The task: find the pressure at which Li2LaIn (Heusler) has a volume per atom of 20.8 Å³, give or take 0.1 Å³. Each trial is a PBEsol calculation run in VASP 6.6.1. The available settings are limited to 0, 0.5, 1 and 2 GPa.

At 0 GPa, the first calculation gives 21.7 Å³. The current value is too high, and pressure lowers the volume per atom. Both together point to 0.5 GPa as the next setting. Running it gives 21.5 Å³. From the last two results, a straight line suggests about 2.25 GPa. So we try 2 GPa, the nearest available setting. The result is 20.8 Å³. That is within the tolerance of the target, so no further runs are needed.

To keep track of the steps, the following table gives each run in turn, starting with the first.

<table>
<tr><th>pressure (GPa)</th><th>volume per atom (Å³)</th></tr>
<tr><td>0</td><td>21.7</td></tr>
<tr><td>0.5</td><td>21.5</td></tr>
<tr><td>2</td><td>20.8</td></tr>
</table>